Using LDA in VASP 6.6.1, we calculate the density of states near the Fermi level of 9 crystals that contain germanium one after the other until one reaches 0.117 states/eV per atom within 0.020 states/eV per atom.

The table below lists the mean nearest-neighbour distance for every candidate, taken from earlier calculations.

```json
[
  {"candidate": "GeSeS", "structure": "P-3m1", "mean nearest-neighbour distance (Å)": 2.4792},
  {"candidate": "GaSiGe2", "structure": "P2", "mean nearest-neighbour distance (Å)": 2.5547},
  {"candidate": "Si2GeSn", "structure": "P3m1", "mean nearest-neighbour distance (Å)": 2.4254},
  {"candidate": "Co2Pt2Si3Ge", "structure": "Pm", "mean nearest-neighbour distance (Å)": 2.3087},
  {"candidate": "SrGeSe3", "structure": "cubic perovskite", "mean nearest-neighbour distance (Å)": 2.6994},
  {"candidate": "Si4GeC", "structure": "Imm2", "mean nearest-neighbour distance (Å)": 2.1663},
  {"candidate": "PtGe", "structure": "Pnma", "mean nearest-neighbour distance (Å)": 2.4790},
  {"candidate": "ZrTiGe2", "structure": "Amm2", "mean nearest-neighbour distance (Å)": 2.6266},
  {"candidate": "Ti2W2SiGe", "structure": "P4mm", "mean nearest-neighbour distance (Å)": 2.5471}
]
```

For crystals that contain germanium, previous results indicate that mean nearest-neighbour distance and density of states near the Fermi level mostly rise together, so that a larger mean nearest-neighbour distance points to a higher density of states near the Fermi level. This serves as a guide in the search.

We take SrGeSe3 first and obtain a density of states near the Fermi level of 0.494 states/eV per atom.

This result is too high, so we turn to a crystal with a smaller mean nearest-neighbour distance: Si2GeSn, whose mean nearest-neighbour distance is 2.4254 Å. It gives 0.106 states/eV per atom.

Here the result agrees with the target of 0.117 states/eV per atom, which identifies this crystal as the one sought.